### Target mean nearest-neighbour distance of LiScF4 (R-3m): determination of the pressure

Target: a mean nearest-neighbour distance of 2.0980 Å for LiScF4 (R-3m), within 0.0020 Å, set by pressure. Runs use PET-MAD-S 1.6 in UPET. Runs can be performed at 0, 1.5, 3 and 6 GPa and at no other setting.

At 3 GPa, the first result is 2.0744 Å. So far the value is too low, and pressure usually brings the atoms closer together. This points to 0 GPa, which gives 2.0970 Å. This meets the target within the tolerance, and no further runs are needed.